The target is an electron affinity of 3.88 eV, with a tolerance of 0.05 eV. There are 13 films that contain sulfur to choose from. We calculate them one at a time, with PBE in VASP 6.6.1. We already know the band gap for every candidate from earlier calculations. Here they are.

```
candidate,crystal structure,film,band gap (eV)
Zn3CdS4(11-20),P3m1,7.8 Å,2.279
Zn2Cd3S5(010),Cm,4.0 Å,2.309
CdS(110),zinc blende,12.6 Å,1.482
Ga2S3(11-20),R-3c,9.3 Å,0.695
Mg5Se2S3(11-20),R3m,4.1 Å,2.917
ZnHg4S5(11-20),R3m,6.2 Å,1.090
Cd3TeSeS(11-20),P3m1,4.4 Å,1.981
Mg2TeS(010),Cm,8.7 Å,2.376
Zn2Cd3Se3S2(010),Cm,4.2 Å,2.155
Zn4CdSe4S(100),Imm2,6.1 Å,1.845
ZnCd2S3(100),I-4m2,6.1 Å,1.813
PbSnS2(10-10),R-3m,7.3 Å,0.824
ZnAlInS4(11-20),R3m,7.9 Å,1.468
```

We can use earlier results for films that contain sulfur. In these, a larger band gap usually comes with a smaller electron affinity. So the band gap helps us choose.

Our first choice is ZnAlInS4(11-20). For it we obtain 4.36 eV. This result is too high. So we pick a crystal with a larger band gap. We choose Cd3TeSeS(11-20), whose band gap is 1.981 eV. It gives 3.74 eV. By a straight line through the last two points, the target lies near 1.865 eV in band gap. Zn4CdSe4S(100) (1.845 eV) is nearest and gives 3.91 eV. This crystal is the one we wanted. The search ends after three runs.